Using PET-OMAD-S in UPET 0.3.1, we search for the share of Pb replaced by Pd at which the volume per atom of LaPb3 (Cu3Au type) lies within 0.6 Å³ of 17.5 Å³. We are restricted to the settings 0, 33.3, 66.7 and 100 %, and no other runs can be performed.

Starting at 33.3 %, we find 25.2 Å³. We are above the target and do not yet know the direction to move in, so we calculate at 0 % as well and get 29.5 Å³.

A linear estimate from the last two points puts the target at roughly 93 %, so the next run is at 100 %, the nearest setting we can use. It yields 17.6 Å³. The result lies within the tolerance, and the search for 17.5 Å³ is complete after three runs.